Which of 8 films that contain tin has an ionisation energy of 6.5 eV, within a tolerance of 0.1 eV? To answer this, the ionisation energy is computed for each candidate in turn with r2SCAN in VASP. The table below lists the band gap of every candidate, taken from earlier calculations.

```
candidate          crystal structure             film  band gap (eV)
GeSnSe2(110)                  Cmc2_1           12.5 Å          1.288
SnPbTe2(110)                  P4/mmm            9.5 Å          0.462
SnSeS(110)                      Imma           10.6 Å          0.852
GeSn4Te4Se(11-20)                R3m            8.7 Å          0.848
Si5Sn(11-20)                    P3m1  6.0 Å, H-capped          1.698
ZnSi2SnO6(001)                  C2/c            7.7 Å          3.249
HfSnS4(110)                     Imma           10.3 Å          1.434
Ge2SnN4(010)                  P2_1/m            6.4 Å          0.937
```

For films that contain tin, the band gap and the ionisation energy have been found to rise together in most cases, which informs the selection of the next candidate. For Si5Sn(11-20), the first candidate, the ionisation energy is found to be 5.0 eV. Since the value falls short of the target, the search turns to a crystal with a larger band gap, namely ZnSi2SnO6(001) (3.249 eV). The result is 6.5 eV. The value lies within the tolerance of the target, and the crystal sought has been identified after two runs.